Which of 17 crystals of space group Pm-3m has a density of 4.29 g/cm³, within 0.50 g/cm³? The search answers this by calculating one candidate at a time with BLYP in VASP.

Each candidate appears below with its known mean atomic mass.

| candidate | mean atomic mass (u) |
|---|---|
| Sc | 44.96 |
| Ta | 180.95 |
| Ir | 192.22 |
| Zn | 65.38 |
| Mo | 95.95 |
| Mg | 24.30 |
| Ti3AlC | 36.52 |
| Sr3SnO | 79.51 |
| Hf | 178.49 |
| Fe | 55.84 |
| As | 74.92 |
| Sr | 87.62 |
| Ru | 101.07 |
| Cs | 132.91 |
| V | 50.94 |
| Ca | 40.08 |
| Au | 196.97 |

The choice of candidates is guided by earlier results. For crystals of space group Pm-3m, those with a higher mean atomic mass mostly have a higher density.

1. The first run is for Ru. It gives 10.05 g/cm³.
2. The result is too high. So the search turns to a lower mean atomic mass. The choice is Ti3AlC, at 36.52 u. Its result is 4.03 g/cm³.

The result matches the target of 4.29 g/cm³ within the tolerance. The search ends with this crystal.